We have 11 crystals of 5 elements. We want one whose transverse speed of sound is 2.94 km/s, give or take 0.10 km/s. The transverse speed of sound comes from PET-OMat-S calculations in UPET 0.3.1, one crystal after another.

Each candidate has a known mean atomic mass, as follows:

```
candidate       structure  mean atomic mass (u)
Al3AgAsPTe2    I2_12_12_1                 68.74
Ge3PbTe2SeS            Pm                 98.92
YSc3AlInN6             Cm                 37.47
Al2Ga2SbAsP2          P-4                 56.51
Al5CoNi2PtRu         Amm2                 60.74
Al4In2BiAs4P         P3m1                 73.10
CdCo2Sb2P6O24         R-3                 29.82
MnFeCo2Ni2Pt2      P4/mmm                 92.02
Nb2V2Si4As3P         I4mm                 54.65
Y3Sc3FeSbP             Pm                 67.80
Mg3ZnBe2Cd2S8          P2                 39.85
```

In crystals of 5 elements, mean atomic mass and transverse speed of sound mostly move in opposite directions: a higher mean atomic mass goes with a lower transverse speed of sound. Earlier results show this, and we use it here.

1. We calculate Al3AgAsPTe2 first. It gives 1.81 km/s.
2. This is too low. So the next crystal should have a lower mean atomic mass. We take Mg3ZnBe2Cd2S8, with mean atomic mass 39.85 u. It gives 2.89 km/s.

So this is the crystal we were looking for.